Consider 12 crystals of space group C2/m. Using optB88-vdW in VASP 6.6.1, we calculate the band gap candidate by candidate until one reaches 1.98 eV within 0.20 eV. Before these calculations, the structures were relaxed with PBEsol, a different method.

For each candidate we already know the mean atomic mass, as shown in the following table.

\begin{tabular}{lr}
\hline
candidate & mean atomic mass (u) \\
\hline
SiPb3O8 & 64.8 \\
HfSn3O8 & 55.2 \\
Mn2ZnS3 & 45.2 \\
SiGe3O8 & 31.2 \\
Lu2C2O7 & 44.2 \\
SiSn3O8 & 42.7 \\
Ti4Pb2O9F2 & 46.3 \\
TaNbO5 & 50.6 \\
Sc2Ge3Te3Se3 & 84.3 \\
Sr2ZrHfO6 & 54.1 \\
AgInTe2 & 119.5 \\
AlGaO3 & 28.9 \\
\hline
\end{tabular}

For crystals of space group C2/m, earlier results indicate that mean atomic mass and band gap mostly run against each other. A higher mean atomic mass tends to mean a smaller value of band gap, and we let this steer the search. Beginning with Sc2Ge3Te3Se3, we find 0.00 eV. The value lies below the target, so the next candidate should have a lower mean atomic mass. We take Sr2ZrHfO6, with 54.1 u, and obtain 3.88 eV. Joining the last two results by a straight line, we expect the target near a mean atomic mass of 68.9 u. The closest remaining candidate is SiPb3O8, at 64.8 u, which yields 0.00 eV. A linear estimate from the last two points places the target at a mean atomic mass of roughly 59.3 u. We therefore take HfSn3O8 (55.2 u), the nearest of those left, and obtain 2.04 eV. With this result the search ends, since the crystal matches the target of 1.98 eV.